What pressure gives Au5HCl4 (I4/mmm) a lattice parameter a of 10.068 Å, within 0.050 Å? PET-OMat-S+D3(BJ) calculations in UPET 0.3.1 provide the answer. Calculations are available only at 0, 1.5, 3 and 4.5 GPa.

At 0 GPa, the first run gives 11.042 Å. The value so far is too high. Since pressure usually shortens the lattice parameters, the next setting is 1.5 GPa, which gives 10.615 Å. A straight line through the last two runs reaches the target at about 3.4 GPa. The nearest available setting, 3 GPa, gives 10.345 Å. Through the last two results, a straight line meets the target at about 4.5 GPa, so the next run is at 4.5 GPa. It gives 10.101 Å. That lies close enough to the target of 10.068 Å, and the search stops here.

The following table gives every run in the sequence in which it was carried out.

| pressure (GPa) | a (Å) |
|---|---|
| 0 | 11.042 |
| 1.5 | 10.615 |
| 3 | 10.345 |
| 4.5 | 10.101 |